Goal: find the shear strain between [001] and [110] at which GaAs (zinc blende) has a minimum direct gap of 0.70 eV (±0.01 eV). All runs used r2SCAN+SOC in the unnamed plane-wave code. Runs are only available at 0, +2.25, +4.5 and +6.75 %.

I started at 0 % and got 0.86 eV. The value from the first run, at the edge of the available settings, is too high. That leaves one direction only, and +4.5 % gives 0.70 eV. This is within the tolerance, and the search is done.